## The maximum gap near the Fermi level of bismuth-doped crystals that contain sulfur: a search for a set value

The task is to find a crystal with a maximum gap near the Fermi level of 0.22 eV, within 0.01 eV. There are 14 bismuth-doped crystals that contain sulfur to choose from. We calculate them one by one with r2SCAN+D3(BJ) in VASP.

For each candidate, earlier calculations provide the change in volume per atom. The following table collects them.

| candidate | crystal structure | defect | change in volume (%) |
|---|---|---|---|
| W4Se5S3 | P3m1 | Bi-doped, cell of 36 atoms | 1.41 |
| W2Te2SeS | P3m1 | Bi-doped, cell of 24 atoms | 1.59 |
| HgS | P3_221 | Bi-doped, cell of 24 atoms | 4.04 |
| Sb2AsS2 | C2/m | Bi-doped, cell of 30 atoms | 2.47 |
| HfS2 | CdI2 type | Bi-doped, cell of 27 atoms | 2.79 |
| Sn4Se5S3 | Cm | Bi-doped, cell of 24 atoms | 1.26 |
| WMo3S8 | Imm2 | Bi-doped, cell of 24 atoms | 5.49 |
| Sn3Se4S2 | P3m1 | Bi-doped, cell of 36 atoms | 1.04 |
| ZrHfS4 | P2/m | Bi-doped, cell of 24 atoms | 1.14 |
| Hf2Se3S | P-3m1 | Bi-doped, cell of 36 atoms | 1.67 |
| TiSnSeS3 | P3m1 | Bi-doped, cell of 24 atoms | 2.37 |
| ZrHfSeS3 | P3m1 | Bi-doped, cell of 24 atoms | 3.10 |
| W2Se3S | P3m1 | Bi-doped, cell of 24 atoms | 5.46 |
| WMo3Se2S6 | Pmm2 | Bi-doped, cell of 24 atoms | 2.70 |

For bismuth-doped crystals that contain sulfur, earlier results link change in volume per atom and maximum gap near the Fermi level. Where the change in volume per atom is larger, the maximum gap near the Fermi level is mostly smaller. This helps us pick candidates.

First we calculate Bi-doped W2Se3S. Its maximum gap near the Fermi level is 0.28 eV. This lies above the target. So we move to a larger change in volume per atom. Bi-doped WMo3S8 has 5.49 % and gives 0.21 eV. This crystal meets the target of 0.22 eV. The search ends after two runs.